Finding the strain along [100] under uniaxial stress that sets the band gap of Ga2InP3 (I-4m2)

Worked exercise: using PBEsol in the unnamed plane-wave code, determine the strain along [100] under uniaxial stress for which the band gap of Ga2InP3 (I-4m2) equals 1.11 eV to within 0.01 eV. Only the settings -3.6, -2.4, -1.2 and 0 % can be computed. Intermediate values are not available.

We begin at 0 % and obtain 1.14 eV. The opening run, at an extreme setting, gave too high a value. That leaves settings on a single side. Next is −2.4 %, with a result of 1.07 eV. A linear estimate from the last two runs puts the target at roughly −1.0 %. The nearest setting we can use is −1.2 %, and there the result is 1.11 eV. With 1.11 eV at −1.2 %, the target of 1.11 eV is met. In total three runs were needed.